A target ionisation energy among films that contain arsenic

Which of 8 films that contain arsenic has an ionisation energy of 3.81 eV, within 0.01 eV? We calculate the ionisation energy for one candidate at a time, with LDA in VASP.

For each candidate, earlier calculations provide the band gap. We list these values below.

| candidate | crystal structure | film | band gap (eV) |
|---|---|---|---|
| CeRhAs(010) | Pnma | 6.5 Å | 0.147 |
| Ga5AsP2N2(11-20) | R3m | 5.4 Å | 0.671 |
| GaB2AsN2(010) | Cm | 7.5 Å | 1.029 |
| Si15As2N18(0001) | – | 7 Å, As at the surface | 1.171 |
| In3AsP2(100) | Imm2 | 4.2 Å | 1.550 |
| BeSnAs2(11-20) | R3m | 3.9 Å | 0.703 |
| Ga3As2N(11-20) | P3m1 | 5.6 Å | 0.581 |
| GaInAsP(11-20) | R3m | 8.1 Å | 1.093 |

Earlier results for films that contain arsenic show that those with a larger band gap mostly have a higher ionisation energy. We use this to guide the choice. The search begins with GaInAsP(11-20), at an ionisation energy of 5.29 eV. We need a lower value, so we move to a smaller band gap. CeRhAs(010) has 0.147 eV and gives 3.81 eV. This crystal fits the target of 3.81 eV. We end the search here.